Question: at which biaxial strain in the (001) plane does the volume per atom of Si2GeSnO8 (Cmm2) reach 9.109 Å³, within 0.020 Å³? Calculations with rigid-ion Morse in LAMMPS are used to answer it. The available settings are restricted to -3, -2, -1 and 0 %.

A first calculation at 0 % gives 9.472 Å³.

−2 % is chosen next because the value so far is too high and stretching a crystal usually gives it more volume. It gives 9.228 Å³.

Fitting a straight line to the last two results puts the target near −3.0 %. The run is made at −3 %, the nearest available setting, and gives 9.113 Å³.

That lies within the tolerance, so no further run is needed. Total: three runs.